### Finding a target net spin moment per atom among crystals of space group I4/mmm

This memo tracks a search through 11 crystals of space group I4/mmm for a net spin moment per atom of 1.321 μB, within 0.060 μB. Each candidate is run separately with PBEsol+SOC in VASP. The geometries were taken as relaxed with r2SCAN, a different method from the one used for these results.

The density of states near the Fermi level for each candidate is already known from earlier calculations:

```
candidate  DOS within 0.2 eV of the Fermi level (states/eV per atom)
Sr2VO4                                                           0.3
LiNi8                                                            1.6
Ti3Co4                                                           1.2
Ti3Cu4                                                           0.5
MnCo5Pt2                                                         1.2
MnCo5Pd2                                                         1.1
VCu8                                                             0.7
MnCo5Ni2                                                         1.2
La2NiO4                                                          0.2
FeCo4Ni4                                                         1.0
VPb2O4                                                           0.3
```

For crystals of space group I4/mmm, earlier results point to a trend: the density of states near the Fermi level and the net spin moment per atom mostly rise together. So a higher density of states near the Fermi level suggests a larger net spin moment per atom, and we pick accordingly.

The first candidate is MnCo5Ni2, and its net spin moment per atom comes out at 1.542 μB. Above target, so on to FeCo4Ni4, where the density of states near the Fermi level is lower (1.0 states/eV per atom). It gives 1.290 μB. That matches the target of 1.321 μB, and the search ends with this crystal.